Finding the strain along the line at right angles to a shortest lattice vector under uniaxial stress that gives WMoSe4 (single layer) a chosen minimum direct gap

The aim is to set the strain along the line at right angles to a shortest lattice vector under uniaxial stress so that WMoSe4 (single layer) reaches a minimum direct gap of 1.56 eV, to within 0.01 eV. Calculations with GFN1-xTB in tblite are used for this. Runs are only possible at 0, +0.75, +1.5 and +2.25 %.

At +2.25 %, the starting point, the value is 1.52 eV. Starting at an extreme setting gave a value that was too low. Only one direction is now open. The next run uses +1.5 % and returns 1.56 eV. The target is met, so the search finishes.